### Tuning the density of TiAl (P4/mmm) by pressure

For TiAl (P4/mmm), we need the pressure at which its density comes to 3.91 g/cm³ within 0.01 g/cm³. We find it with vdW-DF-cx runs in VASP 6.6.1. The available settings are 0, 2, 4, 6 and 8 GPa, and runs are limited to these.

A first run at 2 GPa returns 3.97 g/cm³. Next comes 0 GPa, chosen because pressure raises the density and the value so far is too high. This run gives 3.91 g/cm³. The target of 3.91 g/cm³ is thus met within the tolerance after two runs.